One by one, 11 crystals that contain molybdenum are calculated with WC in SIESTA, with the goal of finding a mean nearest-neighbour distance of 1.8920 Å within 0.0300 Å.

Each candidate's mean atomic mass, known beforehand, appears in the table below.

```
candidate   structure  mean atomic mass (u)
Ti2AlMo        P4/mmm                 54.67
MoSi2C3          P3m1                 31.36
BaMoO4         I4_1/a                 49.55
Ag3Mo5           C2/m                100.42
ReMoO6           Pmm2                 47.27
Zr2Nb2MoN5        R3m                 53.42
CrW2MoC4           Cm                 70.46
Zn3MoN4          P2_1                 43.51
NbMoN2          P-3m1                 54.22
HfTiMoSi6          P2                 54.54
CoCuMo6          Pm-3                 87.27
```

Within crystals that contain molybdenum, earlier results link a higher mean atomic mass to a larger mean nearest-neighbour distance in most cases, which offers a guide for the search. The search starts with HfTiMoSi6, whose mean nearest-neighbour distance is found to be 2.5551 Å. As the value is too high, the next candidate should have a lower mean atomic mass. For Zn3MoN4, with 43.51 u, the calculation gives 1.8873 Å. Since this result falls within the tolerance, this is the crystal that was sought, found after two runs.